At which share of K replaced by Cs does the volume per atom of KTlO (C2/m) come to 23.62 Å³, within 0.30 Å³? Calculations with r2SCAN in the unnamed plane-wave code answer this. Calculations can be run only at the following settings: 0, 25, 50, 75 and 100 %.

Starting at 50 %, the calculation gives 26.59 Å³. The result is too high. To see which way to move, a second run is made at 0 %, giving 23.46 Å³. This meets the tolerance, and no further runs are needed. If one interpolates between the runs, the 23.62 Å³ mark would be hit at roughly 2.6 %.